Setting the mean nearest-neighbour distance of GaN (rock salt) by means of biaxial strain in the (110) plane

The target is a mean nearest-neighbour distance of 2.076 Å for GaN (rock salt), with a tolerance of 0.002 Å. The setting varied is the biaxial strain in the (110) plane. Each run uses HSE06 in VASP. Calculations are available only at -1.5, -0.75, 0, +0.75 and +1.5 %.

The search starts at −0.75 %. The result is 2.092 Å.

A result that is too high calls for a change of setting. The change is chosen because stretching a crystal usually moves its atoms apart. −1.5 % is taken next. It yields 2.076 Å.

The tolerance is met. The search took two runs in total.